The aim is to find the pressure at which the change in volume per atom of Ni3PdGe4 (Pm) equals -4.128 % to within 0.100 %. I use PET-OMat-S calculations carried out with UPET. Calculations were feasible at 1.5, 3, 4.5 and 6 GPa and at no other setting.

I begin at 4.5 GPa, where I find -3.198 %. The value lies above the target. With only one point I cannot tell the direction, so I try 3 GPa next and obtain -2.200 %.

The last two runs, joined by a straight line, put the target at roughly 5.9 GPa. At 6 GPa, the nearest available setting, I find -4.135 %. The result agrees with -4.128 % within the tolerance, which concluded the search. In total I made three runs.